### Selecting among crystals that contain tin by their effective electron mass

The question here is which of 8 crystals that contain tin has an effective electron mass of 0.61 mₑ to within 0.01 mₑ. We calculate the effective electron mass candidate by candidate with LDA, using Quantum ESPRESSO. The crystal structures had been relaxed with rev-vdW-DF2 before these calculations.

We start from the band gap values of the candidates, which earlier calculations have already provided.

```
candidate  structure  band gap (eV)
CdSn3O4           Cm           0.82
SnPb2I6         P3m1           1.83
GeSnO2        Pmc2_1           0.67
GeSnS2        Pmc2_1           0.86
Sn4AsClF4         Cm           0.43
MgSnS2          P4mm           0.59
GeSnSe2       Pmc2_1           0.53
Ge3SnS4           Pm           0.87
```

Earlier work on crystals that contain tin shows that their band gap and effective electron mass mostly move in opposite directions: a larger band gap tends to mean a smaller effective electron mass. This informs our choice.

The search starts with GeSnO2, which gives 0.41 mₑ. This is too low, so we turn to a crystal with a smaller band gap: GeSnSe2, whose band gap is 0.53 eV. It gives 0.25 mₑ. Against expectation, the value for GeSnSe2 moved away from the target, so the band gap is only part of the picture. We continue nonetheless. Being below the target, this calls for a candidate with a smaller band gap. Sn4AsClF4, at 0.43 eV, gives 0.61 mₑ. That result lies within the tolerance, which makes this crystal the one sought. The search took three runs in total.